The band gap of Ba3ZrSn2O9 (P4/mmm) as a function of strain along [001] under uniaxial stress

Our task is to find the strain along [001] under uniaxial stress that brings the band gap of Ba3ZrSn2O9 (P4/mmm) to 1.37 eV, within 0.01 eV. Each trial is a calculation with PBEsol, run in VASP. Not every setting can be computed. The runs are limited to -0.5, 0, +0.5 and +1 %.

The first run, at 0 %, gives 1.47 eV. We are above the target so far. To learn which way to go, we calculate at −0.5 % as well, which gives 1.52 eV. From the last two points, a straight line predicts the target at roughly +1.00 %. At +1 %, the nearest available setting, we get 1.37 eV. The result lies within the tolerance, so no further runs are needed.